Strain along [0001] under uniaxial stress needed to reach a target uniaxial stress for FeCoPd (P3m1)

Sought here is the strain along [0001] under uniaxial stress that gives FeCoPd (P3m1) a uniaxial stress of 2.426 GPa within 0.400 GPa. The values come from EAM in LAMMPS. At settings other than -2, -1, +1 and +2 %, no runs can be done.

With +2 % as the starting point, the value is 4.274 GPa. So far the result is too high. Because more stretching needs more tensile stress, the search turns to +1 %. The run there gives 2.153 GPa. This falls within the tolerance, so the search for 2.426 GPa ends with two runs. For exactly 2.426 GPa, interpolation gives about +1.13 %.